**Which of the films that contain magnesium has the wanted surface energy**

Out of 15 films that contain magnesium, I wanted one whose surface energy came to 1.059 J/m² within 0.050 J/m². I ran r2SCAN calculations in the unnamed plane-wave code, one candidate after another.

I started from the mean nearest-neighbour distance values that earlier calculations had produced for the candidates:

| candidate | crystal structure | film | mean nearest-neighbour distance (Å) |
|---|---|---|---|
| MgTaNbO6(101) | P-42_1m | 8.4 Å | 1.8958 |
| Mg3ZnIn2(010) | P-62m | 19.9 Å | 2.9626 |
| Mg3N2(10-10) | P6_3/mmc | 9.0 Å | 2.0431 |
| MgCdO2(10-10) | R-3m | 3.6 Å | 2.0759 |
| MgSiP2(110) | I-42d | 12.2 Å | 2.2921 |
| MgSiO3(110) | Cmcm | 10.3 Å | 1.7995 |
| SrMg2As2(10-11) | P-3m1 | 6.8 Å | 2.7235 |
| MgCdSe2(11-20) | R3m | 4.3 Å | 2.5192 |
| MgCuO3(0001) | R-3 | 13.7 Å | 1.9051 |
| MgGeO3(10-11) | R-3 | 12.3 Å | 1.8611 |
| MgSi(010) | P-1 | 17.3 Å | 2.5619 |
| MgZn2Cd2Te5(11-20) | R3m | 4.5 Å | 2.6451 |
| MgHgS2(010) | Cm | 8.2 Å | 2.4225 |
| Mg4ZnO5(010) | Immm | 8.4 Å | 2.0937 |
| MgZn2Te3(100) | Imm2 | 10.9 Å | 2.6380 |

Earlier results for films that contain magnesium showed that those with a larger mean nearest-neighbour distance mostly had a lower surface energy, so I used that to guide the choice.

First I calculated MgTaNbO6(101). Its surface energy was 1.344 J/m². That was too high, so I took a crystal with a larger mean nearest-neighbour distance next: Mg4ZnO5(010), with a mean nearest-neighbour distance of 2.0937 Å. It gave 1.039 J/m². That was within the tolerance of the target, so this crystal was the one I was looking for.